The search covers 12 point defects in crystals that contain oxygen. The goal is a change in volume per atom of 2.0 % within 0.2 %, calculated for each candidate in turn with HISS in the unnamed plane-wave code.

The following table shows, for each candidate, the distance to the site's neighbours that earlier calculations report.

| candidate | crystal structure | defect | mean distance to neighbours (Å) |
|---|---|---|---|
| NbAlO4 | C2/m | 16.7% Ga | 1.962 |
| PbO2 | Pa-3 | S-doped, cell of 48 atoms | 2.450 |
| Ba2Nb5O9 | P4/mmm | W-doped, cell of 32 atoms | 2.068 |
| SiO2 | C2/c | 2.78% Br | 2.538 |
| HfO2 | P4_2/nmc | 25% Co | 1.790 |
| Bi2SeO2 | I4/mmm | As-doped, cell of 45 atoms | 1.916 |
| Ca2CuO3 | Immm | In-doped, cell of 30 atoms | 2.021 |
| CdSiSnO5 | C2/c | In-doped, cell of 32 atoms | 1.998 |
| In2O3 | R-3c | 25% Li | 2.232 |
| In2Si2O7 | C2/m | Hg-doped, cell of 33 atoms | 2.274 |
| YAlO3 | Pnma | Sn-doped, cell of 40 atoms | 2.135 |
| GdTaO4 | C2/c | F-doped, cell of 24 atoms | 2.069 |

Among point defects in crystals that contain oxygen, those with a larger distance to the site's neighbours mostly have a larger change in volume per atom in earlier results, and this guides our choice.

The first candidate is NbAlO4 with 16.7% Ga, and its change in volume per atom comes out as 0.9 %. That is too low, so the next candidate has a larger distance to the site's neighbours: F-doped GdTaO4, with 2.069 Å. It gives 1.3 %. A linear estimate from the last two results points to a distance to the site's neighbours near 2.256 Å. The closest remaining candidate is Hg-doped In2Si2O7 (2.274 Å), which yields 1.0 %. The rule of thumb fails for Hg-doped In2Si2O7, whose result lies further from the target. Other factors besides the distance to the site's neighbours matter, and the search continues. Since the value falls short of the target, S-doped PbO2 comes next, with a larger distance to the site's neighbours of 2.450 Å. It gives 2.1 %. That matches the target of 2.0 %, and the search ends after four runs.